# Matching a required formation energy within a set of crystals of space group P2_1/c

Among 11 crystals of space group P2_1/c, we look for one whose formation energy is -1.170 eV/atom, to within 0.060 eV/atom. Each candidate is calculated in turn with PBEsol, using VASP. Earlier calculations give the volume per atom of every candidate. These values are collected in the following table.

| candidate | volume per atom (Å³) |
|---|---|
| Sn2As2O7 | 16.71 |
| CsHSeO4 | 17.49 |
| SiP2O7 | 9.48 |
| Pb2O3 | 15.35 |
| LiScI2N2 | 27.08 |
| RbCOF3 | 15.56 |
| LaLuAl2O6 | 12.72 |
| Pt5Te4 | 21.31 |
| RbAuCl4 | 29.87 |
| IrRuO4 | 9.49 |
| ZrHfSe4 | 24.41 |

The choice is guided by what earlier results show for crystals of space group P2_1/c: a larger volume per atom usually comes with a higher formation energy.

The search starts with LaLuAl2O6. Its formation energy is -3.160 eV/atom.

Since the value is too low, the next candidate is LiScI2N2, with a larger volume per atom of 27.08 Å³. Its result is -0.871 eV/atom.

Joining the last two results by a straight line, we expect the target at a volume per atom of about 25.20 Å³. Among those left, ZrHfSe4 (24.41 Å³) is nearest and gives -1.202 eV/atom.

Its result lies within the tolerance of the target, so this is the crystal sought, found after three runs.